Search over biaxial strain in the (010) plane for LaLuTaNbO8 (P2): the density should come to 7.41 g/cm³ within 0.01 g/cm³. Calculations: MACE-MPA-0, MACE 0.3.16. The available settings are -2, -1, 0, +1 and +2 %, and no runs can be made at other values.

Run 1 at 0 % yields 7.51 g/cm³. The value so far is too high. Since stretching a crystal usually lowers its density, the next setting is +1 %, which gives 7.45 g/cm³.

From a linear estimate, the target lies at about +1.7 %. Running the nearest setting, +2 %: 7.41 g/cm³. That is near enough to 7.41 g/cm³, so the search ends after three runs.